Which pressure gives NbC (rock salt) the Fermi velocity we want?

Calculations with RPBE, run in VASP, are used here to find the pressure that brings the Fermi velocity of NbC (rock salt) to 7.96 ×10⁵ m/s within 0.01 ×10⁵ m/s. Here the choice is restricted: a run can be set up at 0, 1.5, 3 and 6 GPa, but nowhere else.

The first run, at 0 GPa, gives 7.93 ×10⁵ m/s. With the first run at a limit of the range and its value too low, the remaining candidates all lie on one side. Trying 1.5 GPa next gives 7.97 ×10⁵ m/s. At 1.5 GPa, with 7.97 ×10⁵ m/s, the target of 7.96 ×10⁵ m/s is reached within the tolerance.